Screening crystals of space group P-3m1 for a desired minimum optical phonon frequency

The aim is to identify which of 11 crystals of space group P-3m1 has a minimum optical phonon frequency of 138 cm⁻¹, to within 3 cm⁻¹. The minimum optical phonon frequency is calculated with PBE in VASP, one candidate at a time. Values of the volume per atom, obtained in earlier calculations, are available for all candidates and are given below.

| candidate | volume per atom (Å³) |
|---|---|
| CeCuSiH | 15.049 |
| BaMg2Bi2 | 34.988 |
| CuAgSn2 | 21.641 |
| KTlI2 | 46.082 |
| Mg2CdSe3 | 21.858 |
| Sc2GaInO6 | 12.623 |
| KTlCl2 | 33.676 |
| HfTi2N3 | 10.341 |
| YScInN3 | 13.085 |
| KTlBr2 | 38.437 |
| CuPtSn2 | 20.190 |

The choice of candidates draws on earlier results for crystals of space group P-3m1, which indicate that a larger volume per atom mostly goes together with a lower minimum optical phonon frequency. The first candidate is Mg2CdSe3, with a minimum optical phonon frequency of 60 cm⁻¹. To raise the result, a candidate with a smaller volume per atom is selected, namely Sc2GaInO6 (12.623 Å³). It yields 62 cm⁻¹. This value is too low, so a crystal with a smaller volume per atom is considered next: HfTi2N3, whose volume per atom is 10.341 Å³. It gives 139 cm⁻¹. The result matches the target of 138 cm⁻¹ within the tolerance, so this crystal is identified as the one sought.